Among 12 crystals of space group Pm, the aim was to find one with a maximum zone-centre phonon frequency without LO shift of 429 cm⁻¹, within 20 cm⁻¹. Each candidate was calculated separately with PBEsol in the unnamed plane-wave code. From earlier calculations, the volume per atom of every candidate was already known. These values are listed below.

```
candidate    volume per atom (Å³)
Al3Ga2InAs6                 23.60
Al3Ga2InSb6                 29.80
Zn4SeS3                     19.97
Al3Ga2InN6                  11.53
Si2GeSnO8                    9.26
Si4GeSnN8                   11.69
SiGe5N8                     12.05
K2NbVO6                     13.82
Ca4ClF7                     15.20
Ta3VS10                     26.41
Al3Ga2InP6                  21.10
CuAg2Sn                     16.81
```

Earlier results for crystals of space group Pm showed that those with a larger volume per atom mostly had a lower maximum zone-centre phonon frequency without LO shift, and this was used to guide the choice of candidates. For the first candidate, Al3Ga2InAs6, the maximum zone-centre phonon frequency without LO shift was 363 cm⁻¹. Since the result was below the target, I moved to a smaller volume per atom and took Al3Ga2InP6 (21.10 Å³). This gave 440 cm⁻¹. This identified the crystal that had been sought, so no more candidates were checked.